We want the pressure at which MgZn2O3 (P-3m1) has a band gap of 1.78 eV, give or take 0.02 eV. The runs below use PBE in FLEUR MaX-R8.1. You can't pick an arbitrary value here. Runs are possible only at 0, 3, 6, 9 and 12 GPa.

The first run, at 0 GPa, gives 1.74 eV. Too low on the first try, and that try was already at one end of the range. So the remaining candidates all lie on one side, and the next run uses 6 GPa, giving 1.93 eV.

The results at 0 GPa and 6 GPa fall on either side of the target. A run at 3 GPa, between the two, gives 1.84 eV. Between 0 GPa and 3 GPa the result passes through 1.78 eV, yet both land outside the tolerance. There is no setting in between to try. Of the two, 0 GPa comes closer, giving 1.74 eV. Interpolating linearly, the target would be reached at roughly 1.2 GPa.

Below is a summary of every calculation mentioned above, listed in the order it was done.

```
pressure (GPa)  band gap (eV)
0                        1.74
6                        1.93
3                        1.84
```